# Which share of N replaced by C puts the lattice parameter c of Zr7HfN8 (C2/m) where I want it

Using PBEsol in Quantum ESPRESSO, I vary the share of N replaced by C until the lattice parameter c of Zr7HfN8 (C2/m) is 5.6206 Å to within 0.0070 Å. Runs are possible at 0, 37.5, 62.5, 75 and 100 % and at no other setting.

Run 1 at 100 %: 5.7099 Å.

My starting point was already at the end of the range, and the result there was too high. That leaves only one direction to go, so the next run was 62.5 %, which gave 5.6532 Å.

The linear estimate from the last two runs is about 41 %. I used 37.5 %, the closest setting, and got 5.6189 Å.

This is within tolerance, so the search ends after three runs.